# Screening crystals of space group P-4m2 for a target maximum zone-centre phonon frequency without LO shift

To find which of 12 crystals of space group P-4m2 reaches a maximum zone-centre phonon frequency without LO shift of 801.9 cm⁻¹ within 30.0 cm⁻¹, candidates are calculated in turn with PET-MAD-S 1.6 in UPET 0.3.1. Each candidate's mean atomic mass, which is already available, is given in the table below.

```
candidate    mean atomic mass (u)
CdHgS2                       94.3
In3AuSb2Te2                 130.0
GaInP2                       61.6
Cd2TeSe                     107.8
Al3Ga3Au2                    85.5
CdPbAs2                     117.4
La3Sc3In2C2                  80.5
Si7Ge                        33.7
Au2PdSn2Sb                  143.3
Y3AgAs2Te2                   97.5
Ba2Hf2H3N3                   67.7
GaAlAs2                      61.6
```

Among crystals of space group P-4m2, a higher mean atomic mass has mostly gone together with a lower maximum zone-centre phonon frequency without LO shift in earlier results, and the search uses this as a guide. The first calculation, for Au2PdSn2Sb, yields a maximum zone-centre phonon frequency without LO shift of 146.8 cm⁻¹. The result lies below the target, so the next choice is Ba2Hf2H3N3, with a lower mean atomic mass of 67.7 u. This gives 1147.8 cm⁻¹. Joining the last two results with a straight line points to a mean atomic mass of about 93.8 u. Among those still untried, CdHgS2 (94.3 u) is nearest, and its result is 273.1 cm⁻¹. A straight line through the last two results puts the target at a mean atomic mass of about 78.2 u. Of the candidates left, La3Sc3In2C2 (80.5 u) comes nearest, and it gave 489.6 cm⁻¹. The search for a crystal with a target of 801.9 cm⁻¹ stops here without a result. Judging from the computed values and the guiding rule, such a crystal would need a mean atomic mass between 67.7 u and 80.5 u, and no candidate left to try lies in that interval. The nearest value came from La3Sc3In2C2, which reached 489.6 cm⁻¹.